Using PBEsol in Quantum ESPRESSO, the band gap was calculated for one candidate at a time, to find which of 14 crystals of space group P-1 reaches 1.49 eV, within 0.20 eV. The table below gives the mean atomic mass of each candidate, which is known beforehand.

```
candidate      mean atomic mass (u)
ZrHfSn2O8                     52.93
V2AlBiO8                      38.82
K4PbO4                        47.51
Zn2NiCuS8                     42.46
Ca4ZrHf3Te12                 115.91
Ag2PbP2O7                     49.74
VW2MoSi8                      61.60
Ti2GeSnO8                     34.59
Na4SiO4                       20.45
LaYH2O4                       36.73
Sc6Al4GaInN12                 30.43
ReSb4                        134.65
Ca4HfN4                       43.87
LiBeBO3                       12.46
```

The choice is guided by earlier results for crystals of space group P-1. In these, crystals with a higher mean atomic mass mostly have a smaller band gap.

1. The first candidate is ReSb4, whose band gap comes out at 0.00 eV.
2. Since the value is too low, the next candidate should have a lower mean atomic mass. That is Ca4ZrHf3Te12, at 115.91 u, and it yields 0.18 eV.
3. Too low, so we looked for a lower mean atomic mass. The choice is VW2MoSi8, whose mean atomic mass is 61.60 u, and the result is 0.00 eV.
4. Contrary to the rule of thumb, VW2MoSi8 took the value further from the target. The mean atomic mass is evidently not the only factor, so the search carries on. Since the value is too low, the next candidate should have a lower mean atomic mass. That is Ti2GeSnO8, at 34.59 u, and it yields 1.58 eV.

The search is finished: this is the crystal that was sought, found after four runs.